### Finding a specified Fermi velocity among crystals of the CsCl type

Aim of this experiment: find, among 9 crystals of the CsCl type, one with a Fermi velocity of 2.476 ×10⁵ m/s (tolerance 0.300 ×10⁵ m/s). Method: WC in FLEUR, one candidate after the other. Structural relaxation was done beforehand, with r2SCAN.

The table below lists the mean atomic mass of each candidate, which is already known.

| candidate | mean atomic mass (u) |
|---|---|
| CdAg | 110.14 |
| GaCo | 64.33 |
| YHg | 144.75 |
| TiCo | 53.40 |
| LaAg | 123.39 |
| ScAg | 76.41 |
| NaHg | 111.79 |
| YAg | 98.39 |
| TiPd | 77.14 |

Among crystals of the CsCl type, a higher mean atomic mass mostly goes with a higher Fermi velocity, as earlier results show. We use this to choose which candidate to calculate.

We start with YAg and obtain a Fermi velocity of 5.441 ×10⁵ m/s.

The value exceeds the target. A candidate with a lower mean atomic mass is TiPd (77.14 u), and its result is 3.556 ×10⁵ m/s.

The last two results, on a straight line, point to a mean atomic mass of roughly 64.96 u. Among those left, GaCo is closest (64.33 u). Result: 2.629 ×10⁵ m/s.

This value matches the target of 2.476 ×10⁵ m/s, so the crystal is the one sought, and we stop here.